**Which pressure gives TiAlIrRu (P4mm) the right maximum zone-centre phonon frequency without LO shift**

The question here is at which pressure the maximum zone-centre phonon frequency without LO shift of TiAlIrRu (P4mm) reaches 423 cm⁻¹, within 1 cm⁻¹. We'll answer it with PBEsol calculations in GPAW. Keep in mind that the choices are 0, 3, 6 and 9 GPa. We can't do a run at any other setting.

Starting at 0 GPa, we get 408 cm⁻¹. Here the first run already used the outermost setting and landed too low. With only one side left to try, we take 6 GPa, and the result is 423 cm⁻¹. This is close enough to 423 cm⁻¹, within the tolerance, so the search is done after two runs.